Here's a search through 15 gold-doped crystals for a substitution energy of 6.843 eV (tolerance 0.200 eV). Each substitution energy is a PBE calculation in VASP 6.6.1, done one candidate at a time. These are the distance to the site's neighbours values from earlier calculations, one per candidate:

```json
[
  {"candidate": "Al3Rh", "crystal structure": "P4/mmm", "defect": "Au-doped, cell of 32 atoms", "mean distance to neighbours (Å)": 2.7386},
  {"candidate": "CoNiSi4", "crystal structure": "R-3m", "defect": "Au-doped, cell of 24 atoms", "mean distance to neighbours (Å)": 2.5182},
  {"candidate": "AlCu6Ir", "crystal structure": "P4/mmm", "defect": "Au-doped, cell of 32 atoms", "mean distance to neighbours (Å)": 2.6608},
  {"candidate": "Mg2SnS4", "crystal structure": "Pnma", "defect": "Au-doped, cell of 28 atoms", "mean distance to neighbours (Å)": 2.7044},
  {"candidate": "ZnCdSe2", "crystal structure": "R3m", "defect": "Au-doped, cell of 28 atoms", "mean distance to neighbours (Å)": 2.5909},
  {"candidate": "Ca4Ag2PbBi", "crystal structure": "R-3m", "defect": "Au-doped, cell of 32 atoms", "mean distance to neighbours (Å)": 3.5170},
  {"candidate": "MnSe", "crystal structure": "NiAs type", "defect": "Au-doped, cell of 36 atoms", "mean distance to neighbours (Å)": 2.7731},
  {"candidate": "ZrRuP", "crystal structure": "P-62m", "defect": "Au-doped, cell of 27 atoms", "mean distance to neighbours (Å)": 2.8386},
  {"candidate": "ZrCd2", "crystal structure": "cubic Laves", "defect": "Au-doped, cell of 24 atoms", "mean distance to neighbours (Å)": 2.8186},
  {"candidate": "Mg2ZnS3", "crystal structure": "Immm", "defect": "Au-doped, cell of 30 atoms", "mean distance to neighbours (Å)": 2.6791},
  {"candidate": "Fe7Co", "crystal structure": "Im-3m", "defect": "Au-doped, cell of 32 atoms", "mean distance to neighbours (Å)": 2.5793},
  {"candidate": "MgZn2O3", "crystal structure": "P3m1", "defect": "Au-doped, +0.75% biaxial strain in the (0001) plane, cell of 24 atoms", "mean distance to neighbours (Å)": 2.2540},
  {"candidate": "Ta", "crystal structure": "bcc", "defect": "Au-doped, cell of 32 atoms", "mean distance to neighbours (Å)": 2.9025},
  {"candidate": "LiMg2Pt", "crystal structure": "R-3m", "defect": "Au-doped, +2% biaxial strain in the (111) plane, cell of 32 atoms", "mean distance to neighbours (Å)": 2.7967},
  {"candidate": "ZnTe", "crystal structure": "zinc blende", "defect": "Au-doped, cell of 32 atoms", "mean distance to neighbours (Å)": 2.7274}
]
```

For gold-doped crystals, earlier results suggest that those with a larger distance to the site's neighbours mostly have a lower substitution energy. That helps narrow down which candidate to try.

Au-doped ZrRuP comes first, at 1.395 eV. That's too low, so next is a crystal with a smaller distance to the site's neighbours: Au-doped CoNiSi4, at 2.5182 Å. It gives 2.177 eV. Too low. Moving to a smaller distance to the site's neighbours, the next candidate is Au-doped MgZn2O3 (2.2540 Å), which gives 6.964 eV. This one meets the target of 6.843 eV, so the search ends here after three runs.